Which of 14 crystals of space group R3 has a Young's modulus of 225.03 GPa, within 8.00 GPa? The Young's modulus is calculated for one candidate at a time with PBEsol in VASP 6.6.1.

Earlier calculations provide the mean nearest-neighbour distance for every candidate, as given in the following table.

```
candidate,mean nearest-neighbour distance (Å)
Ag3SBr,2.55
ScAlGa2O6,1.92
Ba3Al3Si2GeH3,2.14
ScGa2BiO6,2.00
MgZnSi2O6,1.82
ScAl5N6,1.91
Ag3SCl,2.51
ScAlGa2Se6,2.53
MgZnSn2O6,2.04
TiPbBi2O6,2.09
ScAlGa2S6,2.39
LuAlGa2O6,1.94
Co3PdSi4,2.33
AlGaIn2S6,2.42
```

The selection is guided by a trend seen in earlier results for crystals of space group R3: those with a larger mean nearest-neighbour distance tend to have a lower Young's modulus.

The first result, for Ag3SBr, is 37.49 GPa. The result is too low, so a crystal with a smaller mean nearest-neighbour distance is taken next: ScGa2BiO6, with a mean nearest-neighbour distance of 2.00 Å. It gives 172.06 GPa. The last value being too low, MgZnSi2O6 follows, with a smaller mean nearest-neighbour distance of 1.82 Å. It returns 262.57 GPa. On a linear estimate from the last two results, a mean nearest-neighbour distance of roughly 1.89 Å is required. The nearest remaining candidate is ScAl5N6, at 1.91 Å, which yields 243.47 GPa. The value lies above the target. Moving to a larger mean nearest-neighbour distance, the next choice is LuAlGa2O6 (mean nearest-neighbour distance: 1.94 Å), with the result 223.32 GPa. This candidate satisfies the target within the tolerance, which completes the search after five runs.